We sought, among 10 crystals of space group Cm, a crystal with a density of 4.815 g/cm³ to within 0.100 g/cm³. Candidates were calculated one after another with PBEsol using the unnamed code.

The candidates and their previously known mean atomic mass are as follows.

```
candidate	mean atomic mass (u)
B6PN5	13.82
Cs4Ti2S5	71.61
CuAg2SeC3S2N3	41.70
Al2In4Sb3P3	80.95
WMo3N4	65.96
Mg5SnO6	28.02
Si7Ge4Pb	57.86
ZrTi2NbSi8	42.05
AlGaInAsP2	58.07
Cd3HgTe2SeS	113.01
```

For crystals of space group Cm, earlier results indicate that the density is mostly higher where the mean atomic mass is higher. The search made use of this relation.

1. The search started with B6PN5, whose density comes out as 3.391 g/cm³.
2. With the value below the target, the search moved to Mg5SnO6, a crystal with a higher mean atomic mass (28.02 u), which gives 3.554 g/cm³.
3. To raise the result, we selected a crystal with a higher mean atomic mass: ZrTi2NbSi8, at 42.05 u. Its calculation yields 4.760 g/cm³.

This crystal thus satisfies the target of 4.815 g/cm³ within the tolerance and is the one sought.